Searching among crystals of three elements for a chosen density

Calculations with r2SCAN in VASP 6.6.1 are used to identify which of 11 crystals of three elements reaches a density of 9.08 g/cm³, within 0.20 g/cm³. The candidates are treated one at a time. The table below gives the known mean atomic mass of every candidate.

```
candidate	mean atomic mass (u)
Zr3HfC4 (Cmmm)	62.5
SrAuBi (P6_3/mmc)	164.5
ZrHf3Se8 (P-42m)	104.9
Cs2ZrF6 (P-3m1)	52.3
HfSi2C3 (I-4m2)	45.1
Al3Cu2Ir (Fmm2)	66.7
Rb5NaSe3 (P-62m)	76.4
Mg7CdSi4 (P-43m)	32.9
Fe3NiN (Pm-3m)	48.0
RbAsF6 (R-3)	34.3
Nb4VSe8 (P6_3/mmc)	81.1
```

For crystals of three elements, earlier work suggests a general tendency: where the mean atomic mass is higher, the density is mostly higher as well. The search makes use of this.

Calculated first, Nb4VSe8 has a density of 6.49 g/cm³. The result falls short of the target, and the search turns to a higher mean atomic mass. The choice is ZrHf3Se8, at 104.9 u, which yields 7.35 g/cm³. The target should lie near a mean atomic mass of 152.8 u, by a straight line through the last two results. SrAuBi has 164.5 u, the nearest value left. The calculation gives 9.09 g/cm³. At 9.09 g/cm³, the value for SrAuBi satisfies the requirement, after three runs in all.